On the pressure required for a given density of Ni6Cu2PdSn3 (P-3m1)

The question considered here is which pressure gives Ni6Cu2PdSn3 (P-3m1) a density of 10.031 g/cm³, to within 0.020 g/cm³. It is answered with r2SCAN calculations carried out in the unnamed plane-wave code. The set of settings at which calculations were possible is limited to 0, 1.5, 3, 4.5 and 6 GPa.

Calculated at 0 GPa, the value is 9.855 g/cm³. Given that the present result is too low, and given that pressure raises the density, the appropriate next setting is 3 GPa. It gives 10.023 g/cm³. This value meets the target of 10.031 g/cm³ within the tolerance, so no further runs are required.